Finding a crystal with a given Fermi velocity among crystals of space group R-3m

Here we search for a Fermi velocity of 10.6 ×10⁵ m/s, within 0.3 ×10⁵ m/s, among 17 crystals of space group R-3m. Candidates are calculated one at a time with PW91 in VASP. All calculations start from structures relaxed beforehand with PBE. The table below lists the mean atomic mass of each candidate, which is already known.

| candidate | mean atomic mass (u) |
|---|---|
| Cd2TeSe | 107.85 |
| NbVC2 | 41.97 |
| InBi | 161.90 |
| AgAu | 152.42 |
| TiMoC2 | 41.96 |
| FeNi | 57.27 |
| GaInBi2 | 150.63 |
| TaNbC2 | 74.47 |
| RhRu | 101.99 |
| NiCu3 | 62.33 |
| Ti2C | 35.91 |
| CuPt | 129.31 |
| TiVC2 | 30.71 |
| Hg2TeSe | 151.94 |
| Zn2TeSe | 84.33 |
| HfNbC2 | 73.85 |
| CoIr | 125.58 |

Earlier results for crystals of space group R-3m show that those with a higher mean atomic mass mostly have a higher Fermi velocity. We use this to guide the choice.

The first candidate is RhRu, and its Fermi velocity comes out as 5.9 ×10⁵ m/s. Too low. Next is InBi, whose mean atomic mass is higher, at 161.90 u. Its result is 10.6 ×10⁵ m/s. This is within the tolerance, so this crystal is the one we were looking for.